### Finding a wanted minimum direct gap within single layers that contain oxygen

This search looked for a minimum direct gap of 2.4 eV, within 0.1 eV, among 12 single layers that contain oxygen. The minimum direct gap was computed candidate by candidate with LDA in SIESTA. Earlier calculations had already given the mean nearest-neighbour distance for every candidate. These values are shown in the table.

```
candidate  mean nearest-neighbour distance (Å)
MgSn3O4                                 2.0961
MgSnO2                                  2.0376
MgPbO2                                  2.0797
LiClO4                                  1.5494
AgBiCl2O                                2.4088
ZnSnO2                                  2.0373
PbSeO3                                  1.8689
CdPb5O6                                 2.2496
Bi2S2O                                  2.5062
LiIO4                                   1.8539
SnO                                     2.2308
LiBrO4                                  1.7035
```

The choice of candidates followed a trend seen in earlier results for single layers that contain oxygen: where the mean nearest-neighbour distance was larger, the minimum direct gap was mostly smaller.

The first calculation, for PbSeO3, returned 3.5 eV. The result lay above the target. The next candidate, MgSn3O4, had a larger mean nearest-neighbour distance (2.0961 Å) and gave 2.8 eV. The last two results, joined by a straight line, pointed to a mean nearest-neighbour distance of about 2.2259 Å. Among the remaining crystals, SnO was closest at 2.2308 Å, giving 3.2 eV. For SnO, the value went the wrong way despite the rule of thumb. The mean nearest-neighbour distance alone did not decide the outcome, and the search went on. Since the value exceeded the target, AgBiCl2O was chosen for its larger mean nearest-neighbour distance of 2.4088 Å. Its result was 0.7 eV. A straight line through the two latest results set the target near a mean nearest-neighbour distance of 2.2878 Å, so CdPb5O6, at 2.2496 Å, was calculated next. It gave 2.5 eV. With this result inside the tolerance, the crystal was identified and no further candidates were examined. The search used five runs.